**Search among crystals that contain lanthanum for a target band gap**

The question is which of 14 crystals that contain lanthanum has a band gap equal to 1.745 eV to within 0.100 eV. Candidates are calculated one after another with PBEsol, using Quantum ESPRESSO 7.5. Known values of mean atomic mass for all candidates:

| candidate | mean atomic mass (u) |
|---|---|
| La4FeRu3Si4 (I-42m) | 85.6 |
| La2TaNbO8 (P2) | 56.6 |
| LiLaSb2O7 (I-4m2) | 45.6 |
| La2HSeSF (P3m1) | 68.1 |
| LiLaCdSb2 (Pmmm) | 100.4 |
| LaAgF4 (P-6m2) | 53.8 |
| La3GaIn4 (I4/mcm) | 118.2 |
| LaMg2TaO6 (C2/m) | 46.4 |
| LaMgScO4 (I4mm) | 38.9 |
| La2Zn3Ni4Ge3 (P6/mmm) | 77.2 |
| LaTaSi2O8 (I-4m2) | 42.0 |
| La2Si3N4O3 (P-42_1m) | 38.8 |
| KLaZr2O6 (P4/mmm) | 45.6 |
| K2La2SiC3O12 (Pm) | 30.6 |

Earlier results for crystals that contain lanthanum show that those with a higher mean atomic mass mostly have a smaller band gap. This guides the choice of candidates.

Starting with La2Si3N4O3, the calculation yields a band gap of 2.838 eV.

Since the value exceeds the target, the search moves to a higher mean atomic mass. La2TaNbO8, at 56.6 u, gives 3.494 eV.

For La2TaNbO8, the deviation from the target increased, against the expected tendency. This shows that mean atomic mass is not the only factor. The search proceeds. To lower the result, La4FeRu3Si4 is chosen, whose mean atomic mass is higher (85.6 u). Its value is 0.000 eV.

Linear estimate: target at mean atomic mass ≈ 71.1 u. Nearest remaining candidate: La2HSeSF, mean atomic mass 68.1 u. Result: 1.714 eV.

This crystal meets the criterion, which concludes the search.